Using pressure to adjust the lattice parameter b of TiNiSi4 (Amm2)

For TiNiSi4 (Amm2), the lattice parameter b depends on the pressure. We look for the setting that gives 3.5656 Å, within 0.0020 Å, using MACE-MPA-0 in MACE. The available settings are limited to 0, 2.5, 5 and 7.5 GPa. Other settings cannot be computed.

A first calculation at 5 GPa gives 3.5468 Å.

Here the result is too low. Since pressure usually shortens the lattice parameters, we can tell where to look rather than guess. The next run uses 2.5 GPa, and it yields 3.5644 Å.

This meets the target of 3.5656 Å within the tolerance. The search took two runs.